The task is to find the pressure that gives SrSnBr4 (P4/nmm) a band gap of 1.99 eV, to within 0.02 eV. The runs use optB88-vdW in SIESTA 5.4.2. Calculations are available only at the following settings: 0, 1, 2, 3 and 4 GPa.

At 0 GPa, the result is 2.23 eV. Starting at an extreme setting gave a value above the target. The remaining candidates therefore all lie on one side, and 2 GPa is tried next. The result is 2.07 eV. Drawing a straight line through the last two results puts the target near 3.0 GPa. At the nearest setting, 3 GPa, the result is 1.99 eV. The search is complete, since the result now meets the target of 1.99 eV within the tolerance. It used three runs.